## Crystals that contain antimony: selection by band gap

The search covers 9 crystals that contain antimony, with the goal of a band gap of 4.2 eV to within 0.1 eV. Candidates are calculated one by one with PBE0 as implemented in VASP. Structural relaxation was done separately, with PBE, before the properties were calculated.

The table lists each candidate together with its mean atomic mass, which is already known.

```
candidate  structure  mean atomic mass (u)
AlGa4Sb5        Imm2                  91.5
AlSb        wurtzite                  74.4
Ca3SbN         Pm-3m                  51.2
PbSbAsO6        P312                  55.5
SbAsO4          Pnna                  43.4
LiTi2SbO6         R3                  32.0
InTl2SbS4      P-42c                  96.7
Ga2SbP         P-4m2                  73.0
In2SbP         P-4m2                  95.6
```

In earlier results for crystals that contain antimony, those with a higher mean atomic mass mostly had a smaller band gap. The search relies on this trend when choosing candidates. The search begins with InTl2SbS4, and the calculation gives 2.4 eV. The value falls short of the target. The next choice is Ga2SbP, which has a lower mean atomic mass of 73.0 u, and the calculation gives 1.4 eV. The result for Ga2SbP moved away from the target, against the rule of thumb, so the mean atomic mass is not the only factor that matters. The search continues. Because the last result is too low, the search moves to a crystal with a lower mean atomic mass, namely LiTi2SbO6 (32.0 u). The result is 4.1 eV. Since this result is within the tolerance of the target value, the search among the candidates is complete.